At what pressure does the maximum zone-centre phonon frequency without LO shift of TlPbI3 (cubic perovskite) come to 96 cm⁻¹ (within 4 cm⁻¹)? To find out, we ran rVV10 calculations in VASP. The available settings are 0, 2, 4 and 6 GPa, and no others can be run.

Our first run is at 6 GPa, with a result of 169 cm⁻¹.

With the first run at one end of the range and its value too high, the remaining choices all lie on one side. Running 4 GPa gives 151 cm⁻¹.

The last step went the right way but not far enough, so we go further, to 2 GPa. It gives 129 cm⁻¹.

From a straight line through the last two points, the target should be at roughly -1.0 GPa. At 0 GPa, the nearest setting, we get 98 cm⁻¹.

This falls inside the tolerance, so the search is finished.